The aim of this numerical experiment is to find, among 12 crystals of three elements, one whose density is 9.084 g/cm³ within 0.200 g/cm³. The density is calculated with PBEsol in the unnamed code, one candidate at a time. The table below gives the known mean atomic mass of all candidates.

```
candidate          mean atomic mass (u)
TaMoSi (Fmmm)                    101.66
Al5FeCu4 (P4/mmm)                 44.49
HfTiO4 (I-4m2)                    48.39
Zr3NbN4 (Cmmm)                    52.83
ZrTi3O8 (Cmmm)                    30.23
Hg4Te3Se (P-4m2)                 158.02
NiCuS2 (P3m1)                     46.59
ScZrN2 (R-3m)                     41.05
Fe2Co3Ni3 (Fmmm)                  58.07
ZrTa2C3 (P-3m1)                   81.53
Al3InN4 (I4/mmm)                  31.47
ScGa3N4 (P-43m)                   38.77
```

Earlier results for crystals of three elements show that those with a higher mean atomic mass mostly also have a higher density, and this guides the choice of the next candidate.

1. We begin with Al5FeCu4, and the calculation gives 5.888 g/cm³.
2. To raise the value toward the target, a crystal with a higher mean atomic mass is chosen next: TaMoSi, at 101.66 u, which gives 11.243 g/cm³.
3. The straight line through the last two results hits the target near 78.61 u in mean atomic mass. Of the crystals left, ZrTa2C3 is nearest, with 81.53 u. It comes out at 11.808 g/cm³.
4. The result for ZrTa2C3 moved away from the target, contrary to the rule of thumb, so the mean atomic mass is evidently not the only factor. The search continues nonetheless. Because the last result is too high, we move to NiCuS2, whose mean atomic mass of 46.59 u is lower. The calculation yields 5.082 g/cm³.
5. By a straight line through the last two results, the target lies near a mean atomic mass of 67.38 u. Fe2Co3Ni3 comes closest among the rest (58.07 u) and gives 9.111 g/cm³.

Since the value falls inside the tolerance, the search ends here with this crystal as the one sought.